## Finding the biaxial strain in the (001) plane at which SnO (Pmn2_1) reaches a set maximum zone-centre phonon frequency without LO shift

The task is to find the biaxial strain in the (001) plane at which SnO (Pmn2_1) has a maximum zone-centre phonon frequency without LO shift of 532.09 cm⁻¹, to within 0.90 cm⁻¹. I use r2SCAN+rVV10 in the unnamed plane-wave code for the runs. Calculations can be run at -2, -1, 0, +1 and +2 %, but not at values in between or beyond these.

Starting at 0 %, I get 527.59 cm⁻¹.

The value is below the target. With a single run I cannot tell which direction raises it, so I try -2 % next and get 538.56 cm⁻¹.

A straight line through the last two runs reaches the target at about -0.8 %. The nearest available setting is -1 %, which gives 532.62 cm⁻¹.

With that, the target is met and no further runs are needed.